We look for the biaxial strain in the plane normal to [001] that brings the volume per atom of NaF (rock salt) to 12.43 Å³. A deviation of 0.04 Å³ is allowed. The method is PBE, in the unnamed plane-wave code. The choice of setting is limited to -3, -2.5, -1, 0, +0.5, +1.5 and +3 %.

The calculation at 0 % comes first. It gives 12.99 Å³.

At this point the value is too high. The next setting follows from a known fact: stretching a crystal usually gives it more volume. So we take -3 %. This gives 12.41 Å³. This is within the tolerance of the target value. We stop here after two runs.